**How to screen crystals that contain bromine for a target formation energy**

Using PBE in VASP, we will calculate the formation energy of 10 crystals that contain bromine one by one until we find one at −1.14 eV/atom, allowing a deviation of 0.05 eV/atom. Earlier calculations give the mean nearest-neighbour distance of each candidate, listed in the table below.

\begin{tabular}{lr}
\hline
candidate & mean nearest-neighbour distance (Å) \\
\hline
Cs2Ba2Br3Cl3 (P-4m2) & 3.2706 \\
Li3AuBr4 (I4/mmm) & 2.7399 \\
K2PbBr6 (P4/mnc) & 2.9252 \\
MoSBr (F-43m) & 2.4958 \\
Ti4P2IBr (P-6m2) & 2.5726 \\
Cs2SnI3Br3 (Fmm2) & 3.0668 \\
SnPbPBr (P2/m) & 2.9542 \\
BaYbPBr (R3m) & 3.0382 \\
CuAg2Br2Cl (P3m1) & 2.7663 \\
Cs2InBiBr4Cl2 (I4/mmm) & 3.1032 \\
\hline
\end{tabular}

Earlier results for crystals that contain bromine show that those with a larger mean nearest-neighbour distance mostly have a lower formation energy. We can use this to guide the choice.

As a first try, Ti4P2IBr gives −0.75 eV/atom. The value lies above the target. A crystal with a larger mean nearest-neighbour distance is therefore next: CuAg2Br2Cl, whose mean nearest-neighbour distance is 2.7663 Å. It gives −0.32 eV/atom. Contrary to expectation, CuAg2Br2Cl moved the result away from the target. The mean nearest-neighbour distance alone does not decide the outcome, and the search goes on. Because the result is too high, we choose Cs2InBiBr4Cl2, whose mean nearest-neighbour distance of 3.1032 Å is larger. Its result is −1.34 eV/atom. A straight line through the last two results puts the target at a mean nearest-neighbour distance of about 3.0371 Å. Among the crystals left, BaYbPBr comes nearest (3.0382 Å), and it gives −1.59 eV/atom. This time the rule of thumb did not hold: BaYbPBr took us further from the target. Clearly the mean nearest-neighbour distance is not the only factor, so we go on. Because the result is too low, we choose K2PbBr6, whose mean nearest-neighbour distance of 2.9252 Å is smaller. Its result is −1.14 eV/atom. This is the crystal we were looking for, so the search is finished.